One at a time, candidates from 10 crystals of space group Imm2 are calculated with PBEsol in VASP, until one shows a density of 4.41 g/cm³ within 0.30 g/cm³.

The table below gives the mean atomic mass of every candidate, which is known in advance.

```
candidate,mean atomic mass (u)
ZrHf2TiO8,52.01
Hf2GeC,110.41
B3As2P,35.54
TiNb3N2,59.10
ZnCdHgTe3,126.86
Al3Sb2N,56.41
Nb2SiS,61.49
CoRu3,90.54
GeC3,27.17
Ca2MgHgPd,82.29
```

In earlier results for crystals of space group Imm2, mean atomic mass and density have mostly risen together, a higher mean atomic mass going with a higher density. This helps decide which candidate to try. First, Hf2GeC is calculated. Its density is 12.26 g/cm³. Since the value is too high, the search turns to a lower mean atomic mass, choosing B3As2P (35.54 u). It gives 4.58 g/cm³. Since the value is within the tolerance, this crystal is the answer, and no further crystals need to be checked.